**Screening crystals that contain scandium for a target effective electron mass**

Among 14 crystals that contain scandium, one with an effective electron mass of 0.601 mₑ, within 0.070 mₑ, is sought. The effective electron mass is obtained with r2SCAN in the unnamed plane-wave code, one candidate per run. Earlier calculations provide the minimum direct gap of all candidates. They are collected in the table below.

```
candidate            minimum direct gap (eV)
Sc4InN5 (R-3m)                         1.789
ScGaSiGeO7 (P1)                        4.660
Sc2AlN3 (C2/m)                         0.881
LaScBr4Cl2 (Pm)                        2.792
Y2Sc3AlN6 (C2/m)                       1.462
LuYSc2O6 (P4/mmm)                      3.007
LaScSe3 (Pnma)                         1.643
Sc2AlInN4 (R-3m)                       2.522
ScAlO3 (R-3)                           5.119
ScGa5N6 (P3m1)                         2.473
LaYSc8Ga2N12 (C2/m)                    0.352
K2ScBO4 (F-43m)                        3.630
Sc3AlGa2N6 (Cm)                        2.618
Y2ScGaN4 (Cm)                          1.731
```

The choice is guided by earlier results for crystals that contain scandium: a larger effective electron mass is mostly found where the minimum direct gap is larger.

For the first candidate, Y2Sc3AlN6, the effective electron mass comes out as 0.278 mₑ. Below target. Next is Sc4InN5, chosen for its larger minimum direct gap (1.789 eV), with the result 0.416 mₑ. On a linear estimate, the target corresponds to a minimum direct gap of about 2.227 eV. Among the candidates not yet tried, ScGa5N6 is closest with 2.473 eV. Its result is 0.212 mₑ. Contrary to the expected trend, ScGa5N6 moved the value away from the target. The minimum direct gap is therefore not the only factor, and the search goes on. Since the value is below the target, a crystal with a larger minimum direct gap is chosen next. This is LaScBr4Cl2 (2.792 eV), which gives 1.986 mₑ. Fitting a straight line to the last two points gives a target minimum direct gap near 2.543 eV. Sc2AlInN4, with 2.522 eV, is the nearest candidate left and gives 0.553 mₑ. With this result the target of 0.601 mₑ is met, and the search stops after five runs.